We seek the pressure that brings the density of La2MoSbSe2 (P-4m2) to 6.996 g/cm³, within 0.010 g/cm³, using PBE calculations in VASP 6.6.1. Runs can be made only at 0, 1, 2 and 3 GPa.

At 0 GPa, the first run gives 6.812 g/cm³.

The value so far is too low. Since pressure raises the density, the next setting is 1 GPa, on the side this indicates. It gives 6.909 g/cm³.

The linear estimate is about 1.9 GPa, and the nearest setting available is 2 GPa. It gives 7.001 g/cm³.

The target is 6.996 g/cm³, and this result is within the tolerance. Total: three runs.